Among 13 crystals of four elements, the aim is to find one whose effective hole mass equals 1.523 mₑ to within 0.060 mₑ. Candidates are calculated one after another with PBE in VASP. Earlier calculations give the band gap of each candidate, listed in the following table.

\begin{tabular}{lrr}
\hline
candidate & structure & band gap (eV) \\
\hline
Al4GaBN6 & Cm & 3.5 \\
BaHfAl2O6 & R3 & 4.3 \\
RbLiTa2O6 & Amm2 & 2.5 \\
SrAgSeCl & P4/nmm & 1.1 \\
Al7Sb3As3P & P1 & 1.3 \\
CsGaTeS & Cc & 2.2 \\
Y2ScNbO7 & Cm & 4.2 \\
Mg2Ge2As3P & C2 & 0.8 \\
LuYAl2O6 & R3 & 5.3 \\
Al3Ga2As3P2 & Imm2 & 1.4 \\
Al4Sb2AsP & P-42m & 0.6 \\
Al2In4As3P3 & Cm & 0.4 \\
GeSnSb4S8 & Cm & 0.4 \\
\hline
\end{tabular}

Among crystals of four elements, a larger band gap mostly goes with a larger effective hole mass, according to earlier results. The search makes use of this. The first candidate is SrAgSeCl, with an effective hole mass of 0.657 mₑ. Too low a value calls for a larger band gap, so RbLiTa2O6 (2.5 eV) follows. It gives 1.701 mₑ. From a linear estimate, the target corresponds to a band gap of about 2.3 eV. The search continues with CsGaTeS, whose band gap of 2.2 eV is nearest, and obtains 1.540 mₑ. This crystal fulfils the condition, which concludes the search.